### NaLuO2 (I4_1/amd): minimum direct gap against biaxial strain in the (001) plane

Question: at which biaxial strain in the (001) plane does the minimum direct gap of NaLuO2 (I4_1/amd) reach 4.099 eV, within 0.009 eV? We answer this with PBE+D3(BJ) calculations in Quantum ESPRESSO. Before these calculations, all structures had been relaxed with PBE. Runs can be done at 0, +0.75, +1.5 and +2.25 % and nowhere else. Any answer has to come from one of these settings.

We start at 0 %. The result is 4.280 eV. The opening run used one end of the settings. Its value is above what we want. Only the settings on one side can help now. With +0.75 %, the result is 4.233 eV. Drawing a straight line through the last two results gives about +2.89 %. The next run is at +2.25 %, the nearest option. The result is 4.099 eV. That is within the tolerance of the target. The search ends here.